Calculations with r2SCAN+D3(BJ) in the unnamed code were used to find the shear strain between [11-20] and [0001] that brought the band gap of PtS2 (CdI2 type) to 0.689 eV, within 0.010 eV. Settings available for the runs: 0, +2.25, +4.5 and +6.75 %. Nothing in between could be run.

Started at 0 %. Result: 0.763 eV. The first run had used a setting at one end of the range, and its result was too high. Only settings on one side were left, so +4.5 % came next. It gave 0.654 eV.

The last two results, joined by a straight line, put the target near +3.1 %. The next run was at +2.25 %, the closest available, and gave 0.711 eV. Neither +2.25 % nor +4.5 % gave a result within the tolerance, although the target of 0.689 eV fell between them and no setting lay between the two. The nearest result was 0.711 eV, from +2.25 %. Interpolating linearly between them gave an estimate of about +3.1 %.